The aim was to find the biaxial strain in the (001) plane for which the volume per atom of Sr4Cd4Pb3Te3 (Cm) equals 32.6 Å³ within 0.1 Å³. All runs used PBE in the unnamed plane-wave code. Calculations are available only at the following settings: -4.5, -3, -1.5 and 0 %.

At 0 %, the calculation gives 34.1 Å³.

It is known that stretching a crystal usually gives it more volume. As the value so far was too high, the search moved to -1.5 %, where the result was 33.6 Å³.

The straight line through the last two points meets the target at roughly -4.5 %. We therefore ran -4.5 %, the nearest available setting, and obtained 32.6 Å³.

With the target of 32.6 Å³ reproduced within the tolerance, the search is complete.